**Which of the crystals that contain carbon reaches the wanted band gap**

Task: among 12 crystals that contain carbon, find one whose band gap is 1.51 eV, within 0.20 eV. The band gap comes from G0W0@PBE calculations in VASP, done one at a time. The structures were relaxed with a different method, PBE, before these calculations. The candidates and their known mean atomic masses are as follows.

| candidate | structure | mean atomic mass (u) |
|---|---|---|
| BaMgC2O6 | R-3m | 28 |
| VTlC2 | R3m | 70 |
| SrCN2 | R-3m | 32 |
| ZrC | zinc blende | 52 |
| Ga2CS | R3m | 46 |
| KCdCO3F | P-6m2 | 33 |
| GeSiC2 | P6_3mc | 31 |
| GeC7 | P-43m | 20 |
| SnCO4 | I-4 | 32 |
| Si3Sn2C5 | P3m1 | 38 |
| GeC | zinc blende | 42 |
| BaC2 | I4/mmm | 54 |

The search relies on a trend seen in earlier results for crystals that contain carbon. Those with a higher mean atomic mass mostly have a smaller band gap.

1. The first candidate is GeC. Its band gap comes out as 2.23 eV.
2. That is too high, so the next candidate has a higher mean atomic mass: ZrC, with 52 u. It gives 0.66 eV.
3. A linear estimate through the last two points gives a mean atomic mass of about 47 u. The nearest candidate still untried is Ga2CS, at 46 u, and it gives 1.52 eV.

This crystal is the one that was looked for, and the search ends after three runs.